# Tuning the volume per atom of Y2TeO2 (I4/mmm) by biaxial strain in the (001) plane

The volume per atom of Y2TeO2 (I4/mmm) is to reach 19.40 Å³, within 0.04 Å³, by a suitable choice of biaxial strain in the (001) plane. Calculations with r2SCAN in GPAW find it. Only the settings -1, 0, +1 and +2 % can be used for runs.

At 0 %, the first run gives 19.12 Å³. The value is too low. We know that stretching a crystal usually gives it more volume, so +2 % is the setting to try, and it yields 19.65 Å³.

A straight line through the last two runs reaches the target at about +1.1 %. The nearest available setting is +1 %, which gives 19.39 Å³. Within tolerance at +1 %, with 19.39 Å³. Total: three runs.